Crystals that contain sulfur screened by minimum direct gap

We have 11 crystals that contain sulfur to choose from. We want one with a minimum direct gap of 3.1 eV, give or take 0.1 eV. Each candidate is calculated in turn with G0W0@PBE in VASP. Before these calculations, the structures had been relaxed with PBEsol.

Each candidate comes with a known mean atomic mass, listed here:

| candidate | structure | mean atomic mass (u) |
|---|---|---|
| OsSnS | Pmn2_1 | 113.67 |
| SnS2 | I-42d | 60.94 |
| BeS | NiAs type | 20.54 |
| SrLi2SnS4 | I-42m | 43.56 |
| Na3PS4 | I-43m | 28.52 |
| KBiS2 | R-3m | 78.05 |
| InTlS2 | R-3m | 95.83 |
| Na3LiS4 | P-6m2 | 25.52 |
| AlGa3S6 | R3 | 42.85 |
| SrS2 | I4/mcm | 50.58 |
| LiAlS2 | R3m | 24.51 |

To choose, we use what earlier results show for crystals that contain sulfur. Those with a higher mean atomic mass mostly have a smaller minimum direct gap.

First candidate: BeS. Its minimum direct gap is 4.4 eV. This is too high, so we go to a crystal with a higher mean atomic mass. That is SnS2, with 60.94 u. Its result is 2.9 eV. From the last two results, a straight line points to a mean atomic mass of roughly 55.55 u. We take SrS2, with 50.58 u, as the closest. It gives 3.2 eV. The search is over after three runs: this crystal is the one we were looking for.